**Crystals of space group P1 with a chosen minimum direct gap**

Target: a minimum direct gap of 3.031 eV, within 0.100 eV. Candidates: 11 crystals of space group P1. Method: PBE in VASP, one calculation at a time.

Below is the mean nearest-neighbour distance for each candidate, taken from earlier calculations.

| candidate | mean nearest-neighbour distance (Å) |
|---|---|
| Zr3HfSe8 | 2.67 |
| Al3In5O12 | 1.98 |
| Li2Ga2SiGe3O12 | 1.77 |
| Zr3HfO8 | 2.09 |
| Zn2CdSnO4 | 2.06 |
| SiGe3N4O2 | 1.75 |
| ZrTiSi2O8 | 1.69 |
| Si2GeSn3O12 | 1.75 |
| ScAl5WO12 | 1.89 |
| Zr3HfS8 | 2.54 |
| GeSnSb4Te8 | 2.87 |

Earlier results for crystals of space group P1 show a trend. Those with a larger mean nearest-neighbour distance mostly have a smaller minimum direct gap. This guides the choice. First candidate: Zr3HfS8, giving 1.026 eV. The last result is too low. So a crystal with a smaller mean nearest-neighbour distance is next: ScAl5WO12, with 1.89 Å. It gives 3.067 eV. That is close enough to 3.031 eV. This crystal is the answer.